This workflow searches 11 crystals that contain nitrogen for a Debye temperature of 366.70 K, accepting results within 20.00 K. Each candidate is calculated in turn with MACE-MPA-0 in MACE 0.3.16.

The volume per atom of each candidate is known from earlier calculations and is listed below.

| candidate | volume per atom (Å³) |
|---|---|
| ZrGeN2 (P4/mmm) | 12.3 |
| Zr4Ti2NbN7 (R-3m) | 11.3 |
| Sc2GaAsN4 (Pm) | 13.6 |
| NbCr2WN2 (P4/nmm) | 11.0 |
| In6Sb5N (P31m) | 31.4 |
| Sc4CN3 (Pm-3m) | 12.0 |
| TiVCN (P3m1) | 9.2 |
| Al8P7N (R3m) | 19.4 |
| Al2Ga6As7N (P3m1) | 22.1 |
| Ga2PN (P3m1) | 16.1 |
| Ga2In3N5 (R-3m) | 11.7 |

Among crystals that contain nitrogen, a larger volume per atom has mostly gone with a lower Debye temperature in earlier results. The search uses this to decide which candidate to try. The calculation for Ga2In3N5, the first candidate, yields a Debye temperature of 490.49 K. Since the value is too high, Ga2PN is tried next because of its larger volume per atom of 16.1 Å³. Its result is 361.91 K. This is the crystal the search was looking for, so it ends here.